### Finding a crystal with a set maximum gap near the Fermi level among nickel-doped crystals

Our task is to find, among 13 nickel-doped crystals, a crystal whose maximum gap near the Fermi level is 1.0 eV, within 0.1 eV. Each candidate is calculated in turn with HSE06, using the unnamed plane-wave code.

The change in volume per atom of each candidate is known from earlier calculations and is listed below.

| candidate | crystal structure | defect | change in volume (%) |
|---|---|---|---|
| SiN2 | Pa-3 | Ni-doped, cell of 48 atoms | 0.2 |
| Cu2ZnSnS4 | I-4 | Ni-doped, cell of 32 atoms | -0.8 |
| MgAl2O4 | Cmcm | Ni-doped, cell of 70 atoms | 0.2 |
| BaSi2 | Pnma | Ni-doped, cell of 24 atoms | -1.2 |
| PbSe | rock salt | Ni-doped, cell of 32 atoms | -0.4 |
| GaN | zinc blende | Ni-doped, cell of 32 atoms | -0.2 |
| Li2O | Pnma | Ni-doped, cell of 48 atoms | 1.1 |
| PbS | rock salt | Ni-doped, cell of 32 atoms | -0.3 |
| GeO2 | P4_12_12 | Ni-doped, cell of 24 atoms | 0.2 |
| Ge | P4_32_12 | Ni-doped, cell of 48 atoms | -0.6 |
| AlN | wurtzite | Ni-doped, cell of 72 atoms | 0.2 |
| PbTe | rock salt | Ni-doped, cell of 32 atoms | -1.0 |
| Cu3AsS4 | Pmn2_1 | Ni-doped, cell of 32 atoms | -1.0 |

A useful guide comes from earlier results for nickel-doped crystals. Those with a larger change in volume per atom mostly have a larger maximum gap near the Fermi level, so we pick candidates with this in mind.

1. The first candidate is Ni-doped AlN, and its maximum gap near the Fermi level comes out as 2.8 eV.
2. Too high, then, and so the next candidate should have a smaller change in volume per atom. We take Ni-doped Cu2ZnSnS4 (-0.8 %) and find 0.7 eV.
3. A linear estimate from the last two results points to a change in volume per atom of about -0.7 %. Of those left, Ni-doped Ge is nearest at -0.6 %. It gives 0.3 eV.
4. Here the rule of thumb fails: the result for Ni-doped Ge moved away from the target. The change in volume per atom alone does not fix the outcome, and we keep searching. We fall short of the target, so the next candidate is Ni-doped GaN, with a larger change in volume per atom of -0.2 %. Its result is 2.3 eV.
5. The last two results, joined by a straight line, reach the target at a change in volume per atom of roughly -0.5 %. Ni-doped PbSe, with -0.4 %, is the nearest candidate left, and its result is 0.8 eV.
6. By a straight-line estimate, we want a change in volume per atom of about -0.4 %. The remaining candidate closest to this is Ni-doped PbS, at -0.3 %, and it gives 1.0 eV.

This value is within the tolerance, so this crystal is the one we wanted.